The aim was to find the share of Si replaced by Sn that brings the density of Mg2Si (antifluorite) to 1.94 g/cm³, within 0.08 g/cm³. I calculated it with PBE in GPAW 26.7.0. Calculations are possible at 0, 25, 50, 75 and 100 % only, and at no other setting.

My first run was at 100 %, and the result is 3.53 g/cm³. The first run was at an extreme setting and gave a value that was too high. Only settings on one side of it remain, so I continued with 50 %, which gives 2.85 g/cm³. Not yet far enough, though in the right direction. At 0 % the result is 1.98 g/cm³. With this result the search is finished, after three runs in total.

The table below lists all runs described above, in the order in which I made them.

\begin{tabular}{lr}
\hline
share replaced (\%) & density (g/cm³) \\
\hline
100 & 3.53 \\
50 & 2.85 \\
0 & 1.98 \\
\hline
\end{tabular}